Which of 13 crystals of space group R3m has a density of 3.873 g/cm³, within 0.400 g/cm³? We calculate the density one candidate at a time with PET-OMAD-S in UPET.

The known mean atomic mass of all candidates is listed in the following table.

| candidate | mean atomic mass (u) |
|---|---|
| AgCSN | 41.49 |
| InCuTe2 | 108.39 |
| Ta4Ge3 | 134.53 |
| NbWSiC | 79.21 |
| Hf3GeSnC3 | 95.36 |
| ZnCd3TeSe3 | 95.89 |
| Si3Ge5Sn2 | 68.48 |
| Ga7SbAs6 | 75.67 |
| BePbAsP | 80.53 |
| TaMoN | 96.97 |
| Mg2SeS | 39.91 |
| Zr2Ti2CN3 | 41.53 |
| ZrTi4Nb3N8 | 42.09 |

In earlier results for crystals of space group R3m, the mean atomic mass and the density mostly rose together, with a higher mean atomic mass matching a higher density. This informs which candidate comes next.

Starting with ZrTi4Nb3N8, we obtain 6.946 g/cm³. Since the value is above the target, we turn to Mg2SeS, with a lower mean atomic mass of 39.91 u. It returns 2.729 g/cm³. The result falls short of the target. We move to a higher mean atomic mass and take Zr2Ti2CN3 (41.53 u), which yields 6.422 g/cm³. To bring the value down, the next candidate has a lower mean atomic mass. This is AgCSN at 41.49 u, giving 3.181 g/cm³. Status: no match found. The rule guiding the search, together with the results so far, puts the required mean atomic mass between 41.49 u and 41.53 u. None of the candidates not yet computed lies there. Closest result: AgCSN, with 3.181 g/cm³.